**A target maximum atomic spin moment among crystals of space group P4mm**

There are 11 candidates, all crystals of space group P4mm. The goal is a maximum atomic spin moment of 2.431 μB, with a tolerance of 0.100 μB. Calculations use PBE in CP2K, one crystal at a time. These calculations start from structures relaxed with PBEsol. The density of states near the Fermi level of every candidate is known from earlier calculations. It is listed below.

```
candidate   DOS within 0.2 eV of the Fermi level (states/eV per atom)
CrInCoCu                                                         1.44
MgFeCuMo                                                         0.65
NaLiFe2Bi2                                                       0.33
Mn3GaCo3Ge                                                       0.75
Al3CoNiRh                                                        0.38
Mn2Au2SbAs                                                       0.48
TiAlCoIr                                                         0.50
FeCu2MoSb2                                                       1.42
Mn3Rh3Sn2                                                        0.94
CrInCuRu                                                         1.37
CoCuPtRu                                                         0.91
```

Earlier results for crystals of space group P4mm show a trend. Those with a higher density of states near the Fermi level mostly have a smaller maximum atomic spin moment. This guides the choice.

First up: FeCu2MoSb2, with a calculated maximum atomic spin moment of 0.000 μB. This undershoots. The search turns to Mn3GaCo3Ge, whose density of states near the Fermi level is lower at 0.75 states/eV per atom. The result is 2.401 μB. This is the crystal sought. The search ends.